**Selection by transverse speed of sound within a set of crystals that contain nickel**

Using EAM in LAMMPS, we calculated the transverse speed of sound for one candidate at a time in order to find which of 10 crystals that contain nickel reaches 1.96 km/s within 0.02 km/s.

The mean nearest-neighbour distance of each candidate, as obtained in earlier calculations, appears in the table below.

```
candidate,structure,mean nearest-neighbour distance (Å)
Fe4Ni2PdPt,Pmm2,2.5566
Co2Ni2Pd,R-3m,2.5058
Fe3CoNi3,Cm,2.4887
Fe2NiCu,P3m1,2.5306
CoNi2Pd,I-4m2,2.5774
Zr2FeNi3,R-3m,2.5673
FeNi2Cu,R3m,2.5019
Co2NiPt3,C2/m,2.6041
Ni2PdPt,Pmmm,2.5942
CoNiPd2Pt2,P4mm,2.6067
```

The selection relied on a trend seen in earlier results for crystals that contain nickel, in which a larger mean nearest-neighbour distance usually accompanies a lower transverse speed of sound.

The initial candidate was Ni2PdPt, whose transverse speed of sound came out at 2.03 km/s. With the result above the target, the search moved to Co2NiPt3, whose mean nearest-neighbour distance is larger at 2.6041 Å, and obtained 1.97 km/s. This crystal thus satisfies the target of 1.96 km/s and concludes the search.